At which volume per atom does the pressure of Pd (Pm-3m) reach 0.5 GPa, within 1.0 GPa? RPBE calculations in the unnamed plane-wave code answer this. Calculations are available only at 17.012, 18.492, 19.971 and 20.71 Å³.

Starting at 17.012 Å³, the run gives 10.8 GPa. The value so far is too high. Since a smaller volume means a higher pressure, the next run uses 18.492 Å³, which gives −0.1 GPa. The result lies within the tolerance, and the search stops here.